I sought the biaxial strain in the (0001) plane at which the Fermi velocity of ZnAl2 (P-3m1) reaches 12.451 ×10⁵ m/s within 0.020 ×10⁵ m/s, using WC calculations in FLEUR. For the geometries, I used structures relaxed beforehand with a different method, PBE. Calculations can be carried out only at the following settings: -3, -2, -1 and 0 %.

The first run, at -1 %, gave 12.690 ×10⁵ m/s. With the result above the target and no direction yet known, I tried -2 % next, which gave 12.570 ×10⁵ m/s. The last two runs, joined by a straight line, point to about -3.0 %. At -3 %, the closest available setting, I obtained 12.445 ×10⁵ m/s. With this value inside the tolerance, I stopped the search after three runs in total.